Which of 13 crystals of the CsCl type has an elastic constant C44 of 123.8 GPa, within 4.0 GPa? To find out, the elastic constant C44 is calculated with PBEsol in VASP for one candidate at a time. As a starting point, earlier calculations supply the mean nearest-neighbour distance of each candidate, summarised below.

\begin{tabular}{lr}
\hline
candidate & mean nearest-neighbour distance (Å) \\
\hline
TlCl & 3.262 \\
GaCo & 2.459 \\
MnRh & 2.587 \\
ZrCu & 2.794 \\
CsH & 3.231 \\
GaIr & 2.617 \\
HfV & 2.823 \\
YHg & 3.175 \\
WSi & 2.626 \\
GaRh & 2.594 \\
CdAu & 2.878 \\
GdAg & 3.127 \\
TaW & 2.779 \\
\hline
\end{tabular}

Earlier results for crystals of the CsCl type show that those with a larger mean nearest-neighbour distance mostly have a lower elastic constant C44. We use this to guide the choice among the candidates. We begin with YHg, whose elastic constant C44 comes out at 39.7 GPa. Too low. Following the rule of thumb, we move to a smaller mean nearest-neighbour distance and calculate MnRh (2.587 Å), which gives 122.4 GPa. The result agrees with the target within the tolerance, so the search ends with this crystal.